Which of 9 crystals that contain vanadium has a mean nearest-neighbour distance of 2.6253 Å, within 0.0200 Å? The mean nearest-neighbour distance is calculated with LDA in VASP 6.6.1, one candidate at a time.

Known values of mean atomic mass for the candidates are listed below.

\begin{tabular}{lrr}
\hline
candidate & structure & mean atomic mass (u) \\
\hline
TaV2 & cubic Laves & 94.28 \\
NbV3O8 & C222 & 31.14 \\
VCdAsO6 & P-1 & 37.14 \\
Ti2VC2N & I4mm & 30.78 \\
VAlPb2O6 & Amm2 & 58.83 \\
BaMgVO4 & I4mm & 39.51 \\
Nb4VN5 & R-3m & 49.26 \\
NaVSeS & P-6m2 & 46.24 \\
NbVC2 & P4/mmm & 41.97 \\
\hline
\end{tabular}

Among crystals that contain vanadium, a higher mean atomic mass has mostly gone with a larger mean nearest-neighbour distance in earlier results. The choice of candidates follows this.

1. The calculation for Nb4VN5, the first candidate, yields 2.1408 Å.
2. Since the value is too low, the search moves to a higher mean atomic mass. TaV2, with 94.28 u, gives 2.6147 Å.

TaV2 meets the target with 2.6147 Å.